### Finding the share of Cd replaced by Mg that gives Cd4TeSeS2 (Pm) a target formation energy

For Cd4TeSeS2 (Pm), I want the share of Cd replaced by Mg that puts the formation energy at -0.6241 eV/atom, within 0.0300 eV/atom. The runs use PBEsol in GPAW. My calculations cover 0, 12.5, 50, 87.5 and 100 % and nothing else.

Starting at 50 %, I get -0.8567 eV/atom. The result lies below the target, but the direction is not yet clear from one run, so I try 100 %. That gives -1.1902 eV/atom. A linear estimate from the last two runs puts the target near 15 %, so I run at 12.5 %, the closest available setting. It gives -0.6114 eV/atom. It meets the target of -0.6241 eV/atom within the tolerance, so I made no further runs.